One candidate at a time, PBEsol calculations in VASP 6.6.1 give the effective hole mass of 11 crystals of space group I-4, with the aim of reaching 1.353 mₑ within 0.020 mₑ.

For each candidate, the minimum direct gap is already known from earlier calculations and is given below.

| candidate | minimum direct gap (eV) |
|---|---|
| Y2AlGaN4 | 2.728 |
| HfSnS4 | 1.644 |
| LiCdAgSiSe4 | 1.214 |
| CdGePbS4 | 2.288 |
| WMoPb2O8 | 2.852 |
| MgAg2SnS4 | 0.692 |
| VBi2PO8 | 2.235 |
| CdGePbSe4 | 1.742 |
| Li2BeSnS4 | 2.516 |
| Mg2SiSnN4 | 2.415 |
| LiZnPSe4 | 2.001 |

Earlier results for crystals of space group I-4 show that those with a larger minimum direct gap mostly have a larger effective hole mass. This guides the choice of the next candidate. The search starts with CdGePbSe4, which gives an effective hole mass of 0.670 mₑ. This is too low, so a crystal with a larger minimum direct gap is next: Y2AlGaN4, whose minimum direct gap is 2.728 eV. It gives 1.130 mₑ. With the value too low, a candidate with a larger minimum direct gap follows. WMoPb2O8, whose minimum direct gap is 2.852 eV, gives 1.356 mₑ. This matches the target of 1.353 mₑ, so the search stops with this crystal.